The question: which of 14 films that contain cobalt has a density of states near the Fermi level of 1.22 states/eV per atom, within 0.03 states/eV per atom? The density of states near the Fermi level is calculated with LDA in SIESTA 5.4.2, for one candidate at a time. From earlier calculations we have the mean nearest-neighbour distance of all candidates. The table lists them.

| candidate | crystal structure | film | mean nearest-neighbour distance (Å) |
|---|---|---|---|
| CoNiSi2(010) | Pmn2_1 | 10.4 Å | 2.247 |
| CoNiPd2(110) | Pmmm | 4.3 Å | 2.434 |
| Co3Se4(001) | – | 11 Å, Se at the surface | 2.278 |
| MnFe2Co3(010) | – | 12 Å, Mn at the surface | 2.358 |
| Co3Se3S(001) | – | 11 Å, S at the surface | 2.214 |
| CoReB(100) | – | 8 Å, Co at the surface | 2.116 |
| AlCo(110) | CsCl type | 9.9 Å | 2.392 |
| Co2PdRe3B3(100) | – | 8 Å, Pd at the surface | 2.133 |
| Co2PtRe3B3(100) | – | 8 Å, Pt at the surface | 2.142 |
| Co3Cu2(0001) | – | 10 Å, Cu at the surface | 2.414 |
| Co2AuRe3B3(100) | – | 8 Å, Au at the surface | 2.148 |
| Fe2Co3Mo(010) | – | 12 Å, Mo at the surface | 2.388 |
| CoAg(001) | – | 8 Å, Co at the surface | 2.589 |
| CoNi2(0001) | CdI2 type | 12.0 Å | 2.392 |

We use a rule from earlier results for films that contain cobalt. A larger mean nearest-neighbour distance usually comes with a higher density of states near the Fermi level. This guides the choice.

1. Fe2Co3Mo(010) comes first. Its density of states near the Fermi level is 1.37 states/eV per atom.
2. Too high. The next candidate should have a smaller mean nearest-neighbour distance. We take Co3Se4(001) (2.278 Å), which gives 0.96 states/eV per atom.
3. A straight line through the last two results puts the target at a mean nearest-neighbour distance of about 2.348 Å. Of the candidates left, MnFe2Co3(010) comes nearest, at 2.358 Å, and it gave 1.21 states/eV per atom.

So this crystal is the one sought. We stop here.